We want to find, among 10 crystals that contain indium, a crystal whose formation energy is −0.264 eV/atom, allowing 0.050 eV/atom. The formation energy is calculated for one candidate after another with PBE in VASP. For every candidate we already have the mean atomic mass, and the table gives it.

| candidate | structure | mean atomic mass (u) |
|---|---|---|
| In2AuSn | P-3m1 | 136.33 |
| InB6Sb7 | R3m | 73.71 |
| Sc3InN4 | P4/mmm | 38.21 |
| Lu12V3In2 | I4/mmm | 146.01 |
| CuInS2 | R3m | 60.62 |
| AlGa2InP4 | R3m | 50.64 |
| Al2GaInN4 | P3m1 | 36.82 |
| Al3In2Sb4P | R3m | 82.86 |
| VInO4 | P2/c | 38.29 |
| AlIn5As3N3 | Cm | 72.32 |

Among crystals that contain indium, a higher mean atomic mass has mostly gone with a higher formation energy in earlier results. We use this to decide which candidate to try. For Sc3InN4, the first candidate, the formation energy is −1.326 eV/atom. We are below the target, so we move to a higher mean atomic mass and take InB6Sb7 (73.71 u). The result is 0.383 eV/atom. If we draw a straight line through the last two results, the target falls at a mean atomic mass of roughly 60.27 u. The closest candidate left is CuInS2, at 60.62 u, which yields −0.406 eV/atom. The straight line through the two most recent results meets the target at a mean atomic mass near 62.98 u. So AlIn5As3N3 is next, at 72.32 u, and it gives −0.066 eV/atom. Let us take stock. The results so far, read together with the guiding rule, place the wanted mean atomic mass between 60.62 u and 72.32 u, with −0.264 eV/atom as the aim. No candidate we have not yet tried falls inside that window, so the search stops here. The nearest we came was −0.406 eV/atom, for CuInS2.